### Strain along [100] under uniaxial stress as a means of setting the uniaxial stress of NiWSe4 (P2/c)

For NiWSe4 (P2/c), the question is which strain along [100] under uniaxial stress brings the uniaxial stress to 0.8 GPa, within 0.1 GPa. This is answered by calculations with SevenNet-l3i5 in SevenNet 0.13.0. Runs are limited to -1.5, -0.75, +0.75 and +1.5 %, and no intermediate settings are available.

The initial calculation at +0.75 % yields 0.4 GPa.

So far the value is too low. It is known that more stretching needs more tensile stress. The search therefore moves to +1.5 %, which gives 0.8 GPa. The deviation from the target is now within the tolerance. In all, two runs were made.